**Pressure as a control on the density of ScAl2GaN4 (P-42m)**

To determine the pressure that gives ScAl2GaN4 (P-42m) a density of 4.324 g/cm³ (within 0.010 g/cm³), I performed calculations with PBEsol in Quantum ESPRESSO. Calculations are available only at the following settings: 0, 5, 10 and 15 GPa.

The run at 0 GPa, with which I began, gives 4.019 g/cm³. It is known that pressure raises the density. With the current value too low, this points me towards 10 GPa, where the result is 4.225 g/cm³. On a linear estimate from the last two runs, the target lies at about 14.8 GPa. The next run was therefore at 15 GPa, which is as close as the settings allow, and it gives 4.319 g/cm³. The result falls within the tolerance, and three runs were enough to reach it.